## The longitudinal speed of sound of crystals of four elements: selecting a candidate with a desired value

Which of 11 crystals of four elements has a longitudinal speed of sound of 2.982 km/s, to within 0.090 km/s? To answer this, the longitudinal speed of sound is calculated with PBEsol in the unnamed code for one candidate at a time.

The candidates, together with their volumes per atom from earlier calculations, are listed below.

```
candidate    structure  volume per atom (Å³)
ScAl2In3N6          Cm                 13.45
Al3In5As4P4         Cm                 24.65
Zr3Al3NiCu2      P-62m                 15.96
Nb2VCN2          P-6m2                 10.13
CoNi2Mo2Si4       P3m1                 13.73
ZrHfTi2Si4          Pm                 15.82
Al7Sb2As2P3        R3m                 23.44
BaMgSO            Cmcm                 19.84
AlGa5As2P4          Cm                 20.97
MgIn4HgS8        F-43m                 22.61
RbLuAsI            R3m                 32.87
```

Previous results for crystals of four elements indicate that the longitudinal speed of sound is mostly lower where the volume per atom is larger. This relation informs the selection.

The first calculation, for Nb2VCN2, gives a longitudinal speed of sound of 8.740 km/s. This result is too high, so a crystal with a larger volume per atom is taken next: RbLuAsI, with a volume per atom of 32.87 Å³. It gives 2.947 km/s. Accordingly, this is the crystal that was looked for, and no further candidates need be examined.